### Density of WSiO5 (I4mm) as a function of pressure

Task: find the pressure that brings the density of WSiO5 (I4mm) to 4.684 g/cm³ (tolerance 0.009 g/cm³). Method: PBE, program: VASP 6.6.1. Admissible settings: 0, 1.5, 3 and 6 GPa. No intermediate values can be computed.

First run: 6 GPa, result 4.768 g/cm³.

The value so far is too high. Since pressure raises the density, the next run uses 1.5 GPa. It gives 4.637 g/cm³.

The linear estimate from the last two runs is about 3.1 GPa. The next run is at the nearest setting, 3 GPa, and gives 4.681 g/cm³.

The result lies within the tolerance, and the search stops here, after three runs.